Setting the band gap of Ba2TaBiO6 (C2/m) through control of strain along [001] under uniaxial stress

For Ba2TaBiO6 (C2/m), the strain along [001] under uniaxial stress is sought at which the band gap comes to 2.74 eV, with a tolerance of 0.01 eV. Each run uses r2SCAN as implemented in VASP. The available runs are restricted to the settings -0.75, 0, +0.75 and +1.5 %.

The initial run is made at +0.75 % and gives 2.79 eV. As the value is too high and its dependence on the setting is not yet known, the next run is placed at -0.75 %. It gives 2.87 eV. A linear estimate from the last two runs places the target near +1.69 %. The closest setting available, +1.5 %, yields 2.74 eV. This meets the target within the tolerance, and the search is concluded.